Finding the biaxial strain in the (001) plane at which K2LiVS4 (Fddd) reaches a target minimum direct gap

For K2LiVS4 (Fddd), the biaxial strain in the (001) plane is varied until the minimum direct gap comes to 1.54 eV, within 0.01 eV. The calculations use PBEsol in GPAW. The available settings are -2, -1, 0, +1 and +2 %, and runs at any other setting are not possible.

At -2 %, the result is 1.39 eV.

Because the first run sat at the edge of the range and its value was too low, the search can only move in one direction. -1 % is next and yields 1.43 eV.

The last two results, joined by a straight line, reach the target at about +1.8 %. At +2 %, the nearest available setting, the result is 1.54 eV.

That meets the target of 1.54 eV. Search complete.